# Searching among crystals of space group Cmmm for a given formation energy

Which of 13 crystals of space group Cmmm has a formation energy of -2.256 eV/atom, give or take 0.090 eV/atom? To answer this, we calculate the formation energy of one candidate after another, using LDA in Quantum ESPRESSO 7.5. For every candidate the volume per atom is known from earlier calculations, and the table below summarises these values.

```
candidate   volume per atom (Å³)
VSi                         12.3
SnSiO4                       9.7
ZnHgF4                      13.4
Al2Co                       12.2
ScAlIn2N4                   10.9
NbMo                        15.9
TaRuO4                      10.7
TiAl2                       15.1
TaW                         16.1
Mn2FeNi3                    10.1
IrWO4                       10.7
SrCaCu4Si4                  15.7
HfSiO4                       9.9
```

Since earlier results for crystals of space group Cmmm show that those with a larger volume per atom mostly have a higher formation energy, we let the volume per atom guide our choice.

Our first choice is ScAlIn2N4. Its formation energy is -0.853 eV/atom.

The result lies above the target. Following the rule of thumb, we pick a crystal whose volume per atom is smaller, namely SnSiO4 (9.7 Å³), and obtain -2.437 eV/atom.

From the last two results, a linear estimate gives a volume per atom of roughly 9.8 Å³. Among the candidates left, HfSiO4 is nearest with 9.9 Å³. The result is -3.350 eV/atom.

The result for HfSiO4 moved away from the target, against the rule of thumb, so the volume per atom is not all that counts. We continue the search. Since we are below the target, the next candidate should have a larger volume per atom. We choose TaRuO4, whose volume per atom is 10.7 Å³, and get -2.282 eV/atom.

With this result the search is over, because this crystal is the one being sought.